Selecting from films with (11-20) faces by ionisation energy

Among 9 films with (11-20) faces, the search is for one with an ionisation energy of 6.385 eV within 0.080 eV, using PBEsol calculations in CP2K, one candidate at a time. Relaxation of the crystal structures had been done beforehand with LDA. For each candidate, the band gap is already known from earlier calculations:

```
candidate          crystal structure   film  band gap (eV)
Al2Ga2As3P(11-20)                R3m  9.8 Å          0.673
InBP2(11-20)                     R3m  7.2 Å          0.542
Sr2CaF6(11-20)                 P-3m1  7.9 Å          5.914
Al3GaAsP3(11-20)                 R3m  7.8 Å          1.166
LiNbO3(11-20)                    R3c  7.6 Å          2.682
YScAlN3(11-20)                  P3m1  9.5 Å          0.850
InGaZnO4(11-20)                  R3m  6.6 Å          1.645
Pb3TeSeS(11-20)                 P3m1  4.3 Å          1.455
AlGa4P5(11-20)                   R3m  7.6 Å          1.108
```

The choice draws on earlier results for films with (11-20) faces: those with a larger band gap mostly show a higher ionisation energy.

For Pb3TeSeS(11-20), the first candidate, the ionisation energy comes out as 4.692 eV.

Too low. Next comes LiNbO3(11-20), whose band gap is larger, at 2.682 eV, and its result is 7.304 eV.

The last two results, joined by a straight line, point to a band gap near 2.250 eV. Next is InGaZnO4(11-20), whose band gap of 1.645 eV is closest, and it gives 6.330 eV.

That value lies close enough to 6.385 eV, and this crystal ends the search after three runs.